### Locating the biaxial strain in the (001) plane at which Si3GeC2 (Imm2) reaches a target mean nearest-neighbour distance

The aim is to find the biaxial strain in the (001) plane that brings the mean nearest-neighbour distance of Si3GeC2 (Imm2) to 1.980 Å, within 0.001 Å. We answer this with PBE in GPAW. The available settings are limited to -3, -2, -1 and 0 %.

A first run at 0 % gives a value of 2.000 Å. So far the result is too high. From physics, stretching a crystal usually moves its atoms apart. This points to −2 %, and the run gives 1.989 Å.

From a straight line through the two most recent runs, the target lies at roughly −3.6 %. At −3 %, the closest available setting, we find 1.980 Å. This value is within the tolerance, which ends the search.